Adjusting shear strain between [100] and [010] to set the mean nearest-neighbour distance of Ca2Si (Pnma)

Target: mean nearest-neighbour distance of Ca2Si (Pnma) equal to 2.995 Å, tolerance 0.001 Å. Variable: shear strain between [100] and [010]. Method: PET-OMAD-S. Program: UPET 0.3.1. Runs are available only at the following settings: 0, +1.8, +3.6 and +5.4 %.

The first run is made at 0 % and gives 2.998 Å. The initial run, at the outermost available setting, gave a value that is too high. One side of the range is left. +1.8 % is tried next and yields 2.996 Å. This meets the target within the tolerance, which concludes the search.